### Selecting the biaxial strain in the (001) plane for a given volume per atom in Ba2TiPbO6 (Fm-3m)

Calculations with PBEsol in VASP 6.6.1 are used to find the biaxial strain in the (001) plane at which the volume per atom of Ba2TiPbO6 (Fm-3m) matches 13.96 Å³, with a tolerance of 0.03 Å³. Runs were possible at 0, +1, +2 and +3 % only, and the discussion below is confined to these settings.

Beginning at +2 %, the first run returns 14.35 Å³. At 0 %, the calculation gives 13.96 Å³. This setting was selected because the preceding value was too high and because stretching a crystal usually gives it more volume. This is sufficiently close to the target value of 13.96 Å³, and the search ends here.